### Selecting from crystals of space group C2/m that contain gallium by their maximum zone-centre phonon frequency without LO shift

Here we search among 12 crystals of space group C2/m that contain gallium for one with a maximum zone-centre phonon frequency without LO shift of 217.32 cm⁻¹, within 20.00 cm⁻¹. Each candidate is calculated in turn with PET-OMAD-S in UPET. Each candidate comes with a known mean atomic mass, as listed below.

```json
[
  {"candidate": "Sc2AlGaN4", "mean atomic mass (u)": 30.3},
  {"candidate": "Al5Ga2", "mean atomic mass (u)": 39.2},
  {"candidate": "YSc2Ga3N6", "mean atomic mass (u)": 39.3},
  {"candidate": "TaNbGa6", "mean atomic mass (u)": 86.5},
  {"candidate": "GaInS3", "mean atomic mass (u)": 56.1},
  {"candidate": "Sc3GaIn2N6", "mean atomic mass (u)": 43.2},
  {"candidate": "Sc5GaN6", "mean atomic mass (u)": 31.5},
  {"candidate": "Sc5Ga2N7", "mean atomic mass (u)": 33.0},
  {"candidate": "Zr6Al5Ga", "mean atomic mass (u)": 62.7},
  {"candidate": "Y6GaInN8", "mean atomic mass (u)": 51.9},
  {"candidate": "AlGaSbAs", "mean atomic mass (u)": 73.3},
  {"candidate": "YAlGaN3", "mean atomic mass (u)": 37.9}
]
```

Earlier results for crystals of space group C2/m that contain gallium show that those with a higher mean atomic mass mostly have a lower maximum zone-centre phonon frequency without LO shift, and we use this to guide the choice.

YSc2Ga3N6 goes first, with a maximum zone-centre phonon frequency without LO shift of 628.92 cm⁻¹. Too high, so we move to a higher mean atomic mass and try AlGaSbAs (73.3 u). Its result is 201.65 cm⁻¹. The value agrees with the target within the tolerance, and the search is complete after two runs.